Target: a surface energy of 0.43 J/m², within 0.04 J/m². Candidates: 17 films that contain indium. Each is calculated in turn with PBEsol in VASP 6.6.1. Known values of the mean nearest-neighbour distance from earlier calculations are listed for all candidates.

| candidate | crystal structure | film | mean nearest-neighbour distance (Å) |
|---|---|---|---|
| AlInCu2O4(11-20) | P-3m1 | 4.6 Å | 1.8520 |
| InAlSb2(11-20) | P3m1 | 6.7 Å | 2.7017 |
| InCo(110) | CsCl type | 4.3 Å | 2.6324 |
| Ga2InN3(100) | Cmc2_1 | 14.9 Å | 1.9492 |
| Ga2InSb2As(100) | I-4m2 | 8.3 Å | 2.7745 |
| Al3In2As5(100) | Imm2 | 4.1 Å | 2.4465 |
| LiInO2(001) | I4_1/amd | 9.3 Å | 2.1634 |
| ScInO3(11-20) | R3m | 5.1 Å | 1.9927 |
| GaIn4As2P3(11-20) | R3m | 6.2 Å | 2.5080 |
| InN(110) | zinc blende | 8.8 Å | 2.1163 |
| AlInSbAs(11-20) | P3m1 | 10.8 Å | 2.5441 |
| AlIn2SbP2(100) | Imm2 | 6.3 Å | 2.5074 |
| InNi2Sb(100) | Pmn2_1 | 5.7 Å | 2.5283 |
| Ga2InP3(110) | Cmc2_1 | 7.7 Å | 2.3552 |
| In5As2P3(11-20) | R3m | 8.4 Å | 2.5526 |
| Sc2Al3InN6(10-10) | P31m | 9.8 Å | 1.9133 |
| In3AsP2(11-20) | P3m1 | 8.4 Å | 2.5403 |

Among films that contain indium, a larger mean nearest-neighbour distance mostly goes with a lower surface energy. Earlier results show this. The search uses it as a guide.

The first candidate is AlInCu2O4(11-20). Its surface energy comes out as 1.03 J/m².

Too high. The next pick is Ga2InP3(110), whose mean nearest-neighbour distance is larger, at 2.3552 Å. It gives 0.68 J/m².

A straight line through the last two results puts the target at a mean nearest-neighbour distance of about 2.7146 Å. Among those left, InAlSb2(11-20) comes nearest, at 2.7017 Å. It gives 0.48 J/m².

The last result is too high. A crystal with a larger mean nearest-neighbour distance is next. This is Ga2InSb2As(100), with a mean nearest-neighbour distance of 2.7745 Å. It gives 0.42 J/m².

Its value meets the target of 0.43 J/m² within the tolerance. The search stops with this crystal.